Among 11 crystals that contain molybdenum, we seek one whose density of states near the Fermi level is 0.273 states/eV per atom within 0.020 states/eV per atom, calculating candidates one by one with PW91 in Quantum ESPRESSO. The calculations start from structures that had been relaxed with PBEsol. The following table lists the known mean atomic mass of all candidates.

```
candidate          mean atomic mass (u)
CuPtMo6 (Pm-3)                    104.3
MoSi4C5 (P3m1)                     26.8
TiNb2MoN4 (P2/m)                   48.2
HfMoCN (R3m)                       75.1
WMoN2 (P3m1)                       77.0
MoN (P6_3/mmc)                     55.0
Hf2Ti2MoN5 (I4mm)                  61.9
RuMo (WC type)                     98.5
WMo (Pmmm)                        139.9
HfNb2MoN4 (P2/m)                   64.5
MoN (wurtzite)                     55.0
```

Earlier results for crystals that contain molybdenum show that those with a higher mean atomic mass mostly have a higher density of states near the Fermi level, and this guides the choice of candidate.

The calculation for MoN (wurtzite), the first candidate, yields 0.638 states/eV per atom. To lower the result, a candidate with a lower mean atomic mass is needed, and MoSi4C5 (26.8 u) is calculated next, giving 0.158 states/eV per atom. The value lies below the target, and TiNb2MoN4, whose mean atomic mass of 48.2 u is higher, is tried next. The result is 0.278 states/eV per atom. This is the crystal that was looked for, and no further candidates need be examined.